At what pressure does InI (Cmcm) get a lattice parameter a of 4.58 Å, within 0.01 Å? Calculations with PET-OMAD-S in UPET 0.3.1 answer that. The available runs are at 0, 1, 2, 3 and 4 GPa, and computing at any other setting was not possible.

First try: 3 GPa, which gives 4.61 Å. Given that pressure usually shortens the lattice parameters and that the result is too high, 4 GPa is next. That run returned 4.58 Å. That matches 4.58 Å within tolerance, so the search is done.